For HgS (zinc blende), the share of S replaced by Se is varied until the density comes to 8.25 g/cm³ within 0.03 g/cm³, with each run calculated by Stillinger-Weber in LAMMPS 22 Jul 2025. We can run the calculations at 0, 25, 50, 75 and 100 %, and at no other settings.

Starting at 50 %, the calculation gives 8.00 g/cm³. Since the value is too low and a single run gives no direction, 75 % is tried next, with a result of 8.13 g/cm³. Using a straight line through the two latest results gives about 98 %, and the run at 100 %, the nearest setting, gives 8.25 g/cm³. The search is complete after three runs, since the value meets the tolerance.

Listed here, in the order they were made, are all the runs covered in this report.

<table>
<tr><th>share replaced (%)</th><th>density (g/cm³)</th></tr>
<tr><td>50</td><td>8.00</td></tr>
<tr><td>75</td><td>8.13</td></tr>
<tr><td>100</td><td>8.25</td></tr>
</table>